Using SevenNet-l3i5 in SevenNet, we look for the biaxial strain in the (10-10) plane that brings the mean nearest-neighbour distance of ScGaIn2O6 (R3) to 2.0362 Å, within 0.0020 Å. The answer has to come from a fixed set of settings, because runs are possible only at -3, -1.5, 0, +1.5 and +3 %.

At −1.5 %, our first run yields 2.0522 Å.

The last value is too high, and stretching a crystal usually moves its atoms apart. So we step to −3 %, where the calculation returns 2.0350 Å.

The result matches 2.0362 Å within the tolerance, which ends the search.